The question here is which biaxial strain in the (0001) plane gives TaNb2N3 (R32) a mean nearest-neighbour distance of 2.196 Å, within 0.002 Å. I calculated it with PBEsol in GPAW. The only settings available for runs are -3, -2, -1 and 0 %.

I began with -1 % and got 2.202 Å. The result so far is too high. Since stretching a crystal usually moves its atoms apart, I moved to -2 %, which gives 2.193 Å. The search ends without a match. The target of 2.196 Å lies between the results for -2 % and -1 %, which are neighbouring settings, but neither is within the tolerance. The closest is -2 %, with 2.193 Å. A straight line between the two results reaches the target at about -1.7 %.